The maximum zone-centre phonon frequency without LO shift of crystals of three elements: a targeted search

This page records a search among 15 crystals of three elements for a maximum zone-centre phonon frequency without LO shift of 299 cm⁻¹ (tolerance 20 cm⁻¹). Each candidate was calculated individually with PET-OMAD-S as implemented in UPET.

For each candidate, the bulk modulus has already been calculated. These values are collected below.

\begin{tabular}{lrr}
\hline
candidate & structure & bulk modulus (GPa) \\
\hline
MgGeN2 & I-42d & 151 \\
AgInTe2 & R-3m & 55 \\
MgHgTe2 & I-42d & 37 \\
Ti3NbSi4 & Pm & 152 \\
BaPd2P2 & I4/mmm & 105 \\
CdAg5Pb2 & Pmm2 & 66 \\
LiIn2Rh & Heusler & 98 \\
Ta5NbC3 & P31m & 223 \\
Ti3TaSi4 & Pmmm & 141 \\
MgZn2O3 & P3m1 & 134 \\
RbScS2 & R-3m & 51 \\
ScAgO2 & P6\_3/mmc & 134 \\
Ga2AsP & Pmn2\_1 & 70 \\
GaInN2 & R3m & 148 \\
TaNbC2 & P-6 & 266 \\
\hline
\end{tabular}

Among crystals of three elements, a higher bulk modulus has in earlier results mostly gone together with a higher maximum zone-centre phonon frequency without LO shift, and the search makes use of this. The first candidate is AgInTe2, whose maximum zone-centre phonon frequency without LO shift comes out as 124 cm⁻¹. The value lies below the target. BaPd2P2, whose bulk modulus is higher at 105 GPa, is therefore calculated next and gives 288 cm⁻¹. The result falls within the tolerance, so this crystal is the one that was looked for, and the search ends after two runs.